Adjusting pressure to reach a chosen mean nearest-neighbour distance in Zn2TeS (P3m1)

For Zn2TeS (P3m1), the mean nearest-neighbour distance depends on the pressure. Runs with PBE in VASP find the pressure that gives 2.430 Å, within 0.001 Å. Calculations can be done at 0, 0.5, 1 and 1.5 GPa and at no other setting.

The first run, at 0 GPa, gives 2.443 Å. Result so far: too high. From physics, pressure usually brings the atoms closer together. The search therefore continues with 1 GPa, which gives 2.429 Å. This matches 2.430 Å within the tolerance. The search stops after two runs.